We look for the pressure at which KLaS2 (R-3m) has a minimum optical phonon frequency of 114 cm⁻¹. A deviation of up to 1 cm⁻¹ is accepted. Each run is a PBEsol calculation with VASP 6.6.1. Runs are only possible at 0, 1.5, 3 and 4.5 GPa.

We start at 0 GPa. The result is 95 cm⁻¹. Run one sat at the edge of the available settings. The value it gave was too low. So the search can only move one way from here. Next up is 1.5 GPa, which gives 105 cm⁻¹. A straight line through the last two points hits the target near 2.9 GPa. Running at 3 GPa, the closest setting, gives 114 cm⁻¹. That is close enough to 114 cm⁻¹. We stop after three runs.